Search for the biaxial strain in the (001) plane that gives ScOF (P2_1/c) a target density

At which biaxial strain in the (001) plane does ScOF (P2_1/c) have a density of 3.869 g/cm³? A deviation of up to 0.008 g/cm³ is accepted. The search uses PBEsol calculations run in Quantum ESPRESSO. Runs are possible only at the following settings: -1, 0, +1 and +2 %.

At 0 %, the first run gives 3.917 g/cm³. The current value is too high. It is known that stretching a crystal usually lowers its density. The next setting is chosen on that basis. The run uses +2 %. It gives 3.817 g/cm³.

A straight line through the last two runs reaches the target at about +1.0 %. The nearest available setting is +1 %. It gives 3.867 g/cm³. The tolerance is met. The search concludes with three runs in total.